### Screening crystals that contain indium for a target effective electron mass

Among 13 crystals that contain indium, one with an effective electron mass of 0.07 mₑ, within 0.01 mₑ, was sought. Candidates were calculated one after another with SCAN, using VASP. The following table lists the minimum direct gap of every candidate, as obtained in earlier calculations.

```
candidate	minimum direct gap (eV)
InAlSb2 (R3m)	0.580
InP (zinc blende)	0.992
Al2GaInO6 (P-3m1)	3.515
Y2AlInN4 (P-4m2)	1.228
Al3InN4 (Cm)	2.740
AlInAsP (P3m1)	1.235
Al2InSb3 (I-4m2)	1.018
AlGaInAs3 (P3m1)	0.396
YGa3InN5 (Imm2)	1.218
InAlN2 (P-6m2)	1.746
Al3InO6 (R3)	4.536
In2BN3 (P3m1)	0.485
YAl3In4N8 (Cm)	1.305
```

The search was guided by a trend seen earlier for crystals that contain indium: where the minimum direct gap was larger, the effective electron mass was mostly larger as well.

The calculation for InAlN2, the starting candidate, gave 0.16 mₑ.

To bring the value down, InP was calculated next, its minimum direct gap being 0.992 eV and thus smaller. The result was 0.07 mₑ.

As this crystal met the target of 0.07 mₑ, it was taken as the result of the search.